Screening crystals of space group Amm2 that contain oxygen by density

The search covers 13 crystals of space group Amm2 that contain oxygen. The goal is a density of 3.6 g/cm³ within 0.1 g/cm³, calculated for each candidate in turn with AM05 in SIESTA 5.4.2. The table gives the mean atomic mass, already known, for every candidate.

```
candidate	mean atomic mass (u)
NbPb2BiO6	81.23
Sr2NbBiO6	57.31
BaCaTi2O6	36.91
BaTiO3	46.64
SrTiO3	36.70
TaPb2SbO6	81.31
TiInBi2O6	67.66
KLaHf2O6	63.10
GeSnO3	47.87
Li2NbSbO6	32.45
Sr2ZrHfO6	54.09
BaSrZr2O6	50.34
NbSn2BiO6	63.53
```

Earlier results for crystals of space group Amm2 that contain oxygen show that a higher mean atomic mass mostly goes with a higher density. We use this to choose the next candidate.

1. The search begins with NbPb2BiO6. The calculation yields a density of 7.8 g/cm³.
2. Too high, so you choose SrTiO3, whose mean atomic mass is lower at 36.70 u. The calculation gives 5.1 g/cm³.
3. To bring the value down, you take Li2NbSbO6, with a lower mean atomic mass (32.45 u), and obtain 3.7 g/cm³.

The value is close enough to 3.6 g/cm³, so this crystal is the answer.